I want to find which of 10 crystals that contain antimony has a minimum optical phonon frequency of 69.8 cm⁻¹, within 1.0 cm⁻¹. I calculate the minimum optical phonon frequency one candidate at a time with LDA in VASP.

I list the bulk modulus of each candidate here, as known from earlier calculations.

| candidate | structure | bulk modulus (GPa) |
|---|---|---|
| Sb4Te5Se | C2/m | 44 |
| Ga2InSb3 | Imm2 | 52 |
| GaIn3SbP3 | R3m | 66 |
| GaIn2Sb3 | I-4m2 | 49 |
| Ga2InSb3 | I-4m2 | 52 |
| AlGaSbP | P3m1 | 70 |
| Ga3SbAsP | Imm2 | 71 |
| In5SbAs2P2 | I-4m2 | 60 |
| In3SbP2 | P3m1 | 60 |
| CoAgSb2 | P-3m1 | 111 |

The choice is guided by earlier results for crystals that contain antimony, where a higher bulk modulus has mostly come with a higher minimum optical phonon frequency.

The first run, on Sb4Te5Se, gives 40.0 cm⁻¹. The result is too low. Next is Ga3SbAsP, whose bulk modulus is higher at 71 GPa, and it gives 58.8 cm⁻¹. The value falls short, so the next candidate is CoAgSb2, with the higher bulk modulus of 111 GPa. I get 94.2 cm⁻¹. After three runs, I have not found a suitable crystal. The results and the search rule place the wanted bulk modulus between 71 GPa and 111 GPa, and no remaining candidate lies there. Ga3SbAsP came closest, with 58.8 cm⁻¹.